### Crystals that contain sulfur screened by density

Target: a density of 6.44 g/cm³ ± 0.06 g/cm³. Candidates: 8 crystals that contain sulfur. Method: r2SCAN+D3(BJ), VASP 6.6.1, one candidate per run. The candidates with their known mean atomic mass are as follows.

```
candidate	structure	mean atomic mass (u)
WMo2S6	P-6m2	63.1
TiReTe2S2	P3m1	92.2
Mo4TeSe4S3	Cm	77.0
Hf2SnS6	C2/m	74.2
Mo2Se3S	Pmn2_1	76.8
In2Bi2Te3S3	Pm	112.7
Bi3SbTe4S2	Cm	132.3
Zr2HfSe3S3	P3m1	77.1
```

Within crystals that contain sulfur, the mean atomic mass and the density have so far tended to rise together, those with a higher mean atomic mass mostly having a higher density. This informs the selection.

1. The calculation of Mo4TeSe4S3, as first candidate, yields 6.36 g/cm³.
2. Since the value lies below the target, Zr2HfSe3S3 is chosen for its higher mean atomic mass of 77.1 u. Its result is 5.35 g/cm³.
3. Deviation from the rule for Zr2HfSe3S3: result further from target. The mean atomic mass is not all that counts. Search continued. Since the value lies below the target, Bi3SbTe4S2 is chosen for its higher mean atomic mass of 132.3 u. Its result is 7.02 g/cm³.
4. Linear estimate from the last two results: a mean atomic mass of about 113.1 u. The closest candidate left is In2Bi2Te3S3, at 112.7 u, which gives 6.47 g/cm³.

This crystal is therefore the one sought, and no further candidates are examined.